### Which of the crystals of space group P3m1 has the density we need

Goal: find, among 12 crystals of space group P3m1, a crystal whose density is 3.39 g/cm³ give or take 0.10 g/cm³. Method: MACE-MPA-0+D3(BJ), code: MACE, one crystal per run.

For every candidate we already know the mean atomic mass. It is listed below.

\begin{tabular}{lr}
\hline
candidate & mean atomic mass (u) \\
\hline
Ga3In5Se8 & 88.44 \\
Ga2InSbAs2 & 87.64 \\
HgCdTe2 & 142.05 \\
MgZn2S3 & 41.87 \\
ScInN2 & 46.95 \\
MgHgS2 & 72.25 \\
Mg2Hg4Te3Se3 & 122.56 \\
MgCdO2 & 42.18 \\
ScGaN2 & 35.67 \\
Si3SnO8 & 27.58 \\
ScAlN2 & 24.99 \\
Cd2AsBr & 94.91 \\
\hline
\end{tabular}

To pick candidates we lean on earlier results for crystals of space group P3m1: those with a higher mean atomic mass mostly have a higher density. First up is Ga2InSbAs2, with a result of 5.42 g/cm³. That is too high, so next we take a crystal with a lower mean atomic mass: ScAlN2, whose mean atomic mass is 24.99 u. It gives 3.42 g/cm³. That meets the target of 3.39 g/cm³ within the tolerance, and the search stops here.